Screening crystals that contain silicon for a target value of the density

From 10 crystals that contain silicon, a crystal is to be identified whose density is 4.4 g/cm³, within 0.2 g/cm³. The density is obtained one candidate at a time from PET-OMat-S calculations in UPET.

The candidates are listed below together with their known mean atomic mass.

\begin{tabular}{lr}
\hline
candidate & mean atomic mass (u) \\
\hline
MgSiP2 (I-42d) & 28.6 \\
TiSiSnC (P3m1) & 51.7 \\
HgSiN2 (P3m1) & 64.2 \\
Ti2CoNiSi2 (Pmn2\_1) & 44.9 \\
NiSi (CsCl type) & 43.4 \\
SrGaSi (Pmna) & 61.8 \\
SiPb3 (P6\_3mc) & 162.4 \\
CaAl2SiPb (P3m1) & 65.9 \\
SiC (C2/m) & 20.0 \\
Co3Si2SeS (R3m) & 49.1 \\
\hline
\end{tabular}

Since earlier results for crystals that contain silicon show that a higher mean atomic mass mostly accompanies a higher density, this relation serves as a guide in choosing among the candidates. The first crystal calculated is HgSiN2, with a result of 8.4 g/cm³. The result lies above the target. The next choice is therefore SiC, whose mean atomic mass of 20.0 u is lower. Its result is 3.0 g/cm³. The last two results, joined by a straight line, point to a mean atomic mass of about 31.5 u. The nearest candidate left is MgSiP2 (28.6 u), which gives 2.2 g/cm³. The rule of thumb fails for MgSiP2, whose result moved away from the target. The mean atomic mass is thus not decisive on its own, and further candidates are calculated. As the value falls short of the target, the next candidate should have a higher mean atomic mass. This is SrGaSi, at 61.8 u, which gives 4.3 g/cm³. The result matches the target of 4.4 g/cm³ within the tolerance, so this crystal is the one looked for, found after four runs.